**Screening of crystals that contain hafnium by formation energy**

Using PBE in VASP, the formation energy of 9 crystals that contain hafnium is calculated one candidate at a time until one lies within 0.080 eV/atom of −2.852 eV/atom.

Earlier calculations give the mean nearest-neighbour distance for every candidate, as shown in the following table.

```
candidate           mean nearest-neighbour distance (Å)
Zr3Hf2Se10 (C2/m)                                2.6886
HfTiSn2O6 (Pmm2)                                 2.0119
Hf3V2N5 (R-3m)                                   2.1801
Hf2Mo3N5 (I4/mmm)                                2.1531
BaHfGeCl (R3m)                                   2.8782
Sr2HfGeO6 (Fm-3m)                                2.1145
Hf2MoN3 (P-3m1)                                  2.2204
ZrHfRuN3 (P2_1/m)                                2.1763
Sc2HfPbO6 (Pmn2_1)                               2.1282
```

For crystals that contain hafnium, earlier results indicate that the formation energy is mostly higher where the mean nearest-neighbour distance is larger. The choice of candidates follows this. A first calculation for Hf2Mo3N5 gives −0.803 eV/atom. This is too high, so a crystal with a smaller mean nearest-neighbour distance is next: Sr2HfGeO6, with a mean nearest-neighbour distance of 2.1145 Å. It gives −2.830 eV/atom. This crystal satisfies the tolerance and is the one looked for, and the search concludes after two runs.